## Pressure and the lattice parameter c of ZnSn2O3 (Cmm2)

Search for the pressure that brings the lattice parameter c of ZnSn2O3 (Cmm2) to 4.15 Å, within 0.03 Å. The values are calculated with r2SCAN+D3(BJ) in VASP. The set of possible settings is fixed. It consists of 0, 3, 6 and 9 GPa.

Start at 0 GPa. Result: 4.67 Å.

Because pressure usually shortens the lattice parameters and the current value is too high, the next setting to try is 3 GPa. This yields 4.39 Å.

From the last two runs, a straight line puts the target at about 5.6 GPa. At 6 GPa the value is 4.24 Å.

A straight line through the last two runs reaches the target at about 7.8 GPa. The nearest available setting is 9 GPa. It gives 4.14 Å.

The result is close enough to the target 4.15 Å. No further run is needed.